Goal: find the biaxial strain in the (100) plane at which the volume per atom of ScAlO3 (Cm) is 11.01 Å³, give or take 0.03 Å³. The calculations are done with SevenNet-l3i5+D3(BJ) in SevenNet. The available settings are -2, -1, 0, +1 and +2 %, and no others can be run.

Starting at +1 %, we get 11.16 Å³. So far the result is too high. The physics helps here: stretching a crystal usually gives it more volume. Following that, we go to −1 %, which gives 10.86 Å³.

Drawing a straight line through the last two results puts the target near 0.0 %. We run the closest setting, 0 %, and get 11.01 Å³. This falls inside the tolerance, so the search is finished.